Calculations with PBEsol, performed in the unnamed code, were used to establish at which biaxial strain in the (001) plane the strain normal to the plane of BaAsF (Cmcm) came to 0.4 % within a tolerance of 0.1 %. Runs were possible only at the following settings: -2, -1, +1 and +2 %.

The first run, at +1 %, gave -0.4 %. The current value was too low, and because a crystal that is stretched in a plane usually gets thinner across it, the search turned to the side this implied. At -1 % the result was 0.4 %. As this was within the tolerance, the search stopped at that point.